## Adjusting strain along [0001] under uniaxial stress to reach a chosen volume per atom in MoP (WC type)

The task was to determine at which strain along [0001] under uniaxial stress MoP (WC type) has a volume per atom of 13.857 Å³ to within 0.007 Å³. I answered it with LDA runs in Quantum ESPRESSO. The available settings are limited to -2.4, -1.6, -0.8 and 0 %, and I have no runs at any other value.

I began with a run at 0 %, which gave 13.915 Å³.
The value so far is too high. Since stretching a crystal usually gives it more volume, I moved to −1.6 %, which gave 13.842 Å³.
The results at −1.6 % and 0 % enclose the target. A run at −0.8 % gave 13.877 Å³.
This search stops without a setting that meets the tolerance. The target of 13.857 Å³ falls between the results of the adjacent settings −1.6 % and −0.8 %, and neither is close enough. The best available is −1.6 %, which gave 13.842 Å³. A linear estimate between them places the target at about −1.26 %.